Selecting from crystals that contain magnesium by band gap

Using GPAW with LDA, we go through 12 crystals that contain magnesium, one at a time, to find a band gap of 1.171 eV within 0.100 eV. The geometries used here come from an earlier relaxation with HSE06.

We already have the mean atomic mass for all candidates, as listed below.

```
candidate     structure  mean atomic mass (u)
MgGa2SiAs4         Ama2                 61.44
MgCd5S6              Cm                 64.89
Mg2HgAs2           P3m1                 79.81
MgVO3              Cmcm                 24.65
Ca5Mg3C16          Fmmm                 19.40
MgInAgSe3            Cm                 80.65
Mg2ZnAs2           P3m1                 52.77
MgS         zinc blende                 28.18
Mg5TeS4            I4/m                 37.74
Mg2PN3           Cmc2_1                 20.27
KMg4As2P         P4/mmm                 39.64
MgTe           P4_2/mnm                 75.95
```

Among crystals that contain magnesium, a higher mean atomic mass has mostly gone with a smaller band gap in earlier results, which helps us decide what to try.

1. For Mg5TeS4, the first candidate, we obtain 1.940 eV.
2. With the result above the target, the next choice is Mg2ZnAs2, which has a higher mean atomic mass of 52.77 u. Its result is 0.361 eV.
3. A linear estimate from the last two results points to a mean atomic mass near 45.06 u. Among those left, KMg4As2P is closest with 39.64 u, and its result is 1.138 eV.

That lies close enough to 1.171 eV, so this is the crystal the search was meant to find.